# Screening of crystals with the fluorite structure for a target shear modulus

The question addressed is which of 11 crystals with the fluorite structure has a shear modulus of 18 GPa, within 3 GPa. The shear modulus is calculated one candidate at a time with SevenNet-0 in SevenNet.

Earlier calculations provide the formation energy of every candidate, as shown below.

```
candidate  formation energy (eV/atom)
SnO2                          −1.4514
CaF2                          −3.9022
NiSi2                         −0.3747
BaF2                          −3.8802
AuBi2                         −0.0593
NiGe2                         −0.2173
HfO2                          −3.5092
TiO2                          −2.8780
CoSi2                         −0.4783
ZrO2                          −3.3101
CdF2                          −2.1569
```

The selection is guided by a trend seen in earlier results for crystals with the fluorite structure: where the formation energy is higher, the shear modulus is mostly lower.

1. A first calculation was made for ZrO2, giving 93 GPa.
2. Since the result was too high, NiGe2 was chosen next for its higher formation energy of −0.2173 eV/atom. A value of 17 GPa was obtained.

This is the crystal that was looked for, and no further candidates are examined. In total, two runs were required.